Finding the strain along [100] under uniaxial stress that sets the volume per atom of GaIn3Cu4O8 (P2/m)

Target: a volume per atom of 13.04 Å³ for GaIn3Cu4O8 (P2/m), within 0.01 Å³. Setting: strain along [100] under uniaxial stress. Method: PBEsol in VASP 6.6.1. Calculations are available only at 0, +1, +2 and +3 %.

We start at 0 %. This gives 12.98 Å³. Because stretching a crystal usually gives it more volume, a result that is too low points to +2 %. That setting gives 13.11 Å³. Drawing a straight line through the last two results points to about +0.9 %. At the nearest setting, +1 %, the result is 13.04 Å³. The result lies within the tolerance. The search ends after three runs.